## Search over pressure for a target mean nearest-neighbour distance in FeCo2Te4 (C2/m)

At what pressure does the mean nearest-neighbour distance of FeCo2Te4 (C2/m) come to 2.55 Å, within 0.01 Å? To answer this, we ran calculations with MACE-MPA-0 in MACE 0.3.16 at a sequence of settings. The calculations could only be carried out at 0, 2.5, 5 and 10 GPa, so the answer has to be read from these settings.

At 10 GPa, the first calculation returned 2.48 Å. The value obtained so far was too low, and since pressure usually brings the atoms closer together, the search moved to 5 GPa, which gave 2.53 Å.

From a linear estimate based on the last two runs we expected the target at about 3.0 GPa, so we ran at 2.5 GPa, the closest setting available, and obtained 2.55 Å. The result matches the target of 2.55 Å within the tolerance, and with three runs made the search was finished.

The runs discussed in this report are summarised below, arranged in the order in which they were performed.

```
pressure (GPa)  mean nearest-neighbour distance (Å)
10                                             2.48
5                                              2.53
2.5                                            2.55
```